## Locating the strain along [001] under uniaxial stress at which NbIr2RuO8 (Cmm2) attains a given maximum atomic spin moment

Using the unnamed code with PBE, we determine the strain along [001] under uniaxial stress at which the maximum atomic spin moment of NbIr2RuO8 (Cmm2) comes to 0.39 μB, allowing a tolerance of 0.01 μB. Runs are limited to -1.6, -0.8, 0, +0.8 and +1.6 %, and no intermediate settings are available.

We begin at 0 %, which gives 0.33 μB. This is too low, and a single run does not show which way to go, so a second run is made at −0.8 %. It gives 0.27 μB.

A linear estimate from the last two results places the target near +0.80 %. We therefore run at +0.8 %, the closest available setting, and obtain 0.36 μB. Drawing a straight line through the two most recent points gives about +1.33 % for the target. The closest setting we can use is +1.6 %, and it yields 0.39 μB. This value, 0.39 μB at +1.6 %, meets the target of 0.39 μB, so four runs were sufficient.